I searched 10 crystals of two elements for an effective electron mass of 0.36 mₑ, with a tolerance of 0.03 mₑ, calculating one candidate at a time with WC in FLEUR MaX-R8.1. All geometries had been relaxed with r2SCAN before I ran these calculations. The table below lists the band gap of every candidate, as known from earlier calculations.

```
candidate	structure	band gap (eV)
CaCl2	rutile	5.3
BiCl3	P6_3/m	2.9
Sn3As4	P-43m	0.4
BSb	zinc blende	0.7
ZrO2	P4_2/nmc	4.0
AlP	wurtzite	1.8
InP	wurtzite	0.5
ZnS	wurtzite	2.1
BN	zinc blende	4.3
BP	zinc blende	1.2
```

Among crystals of two elements, a larger band gap has mostly gone with a larger effective electron mass in earlier results. I relied on that when picking candidates.

The first candidate is BSb, and its effective electron mass comes out as 0.31 mₑ. The value is too low, so BP is tried next for its larger band gap of 1.2 eV. It gives 0.31 mₑ. That is too low. The next candidate has a larger band gap. It is AlP, at 1.8 eV, and it gives 0.32 mₑ. A linear estimate from the last two results gives a band gap of roughly 4.2 eV, so I went with BN (4.3 eV), the closest left, and got 0.38 mₑ. So this is the crystal I was looking for.